Calculations with LDA (VWN) in FLEUR MaX-R8.1 are used to find the number of layers at which the effective electron mass of BN (R3m) comes to 0.932 mₑ, allowing a deviation of 0.020 mₑ. All structures used here were first relaxed with rev-vdW-DF2. Only the settings 1, 2, 3 and 5 layers are accessible to calculation.

At 5 layers, the starting point, the result is 0.488 mₑ. The first run used a setting at one end of the available range, and its result was too low. Only settings on one side therefore remain, and the next run uses 2 layers, which gives 0.504 mₑ. The previous step was in the correct direction but insufficient. Continuing to 1 layer gives 0.925 mₑ. This result agrees with the target of 0.932 mₑ within the tolerance, and the search ends after three runs.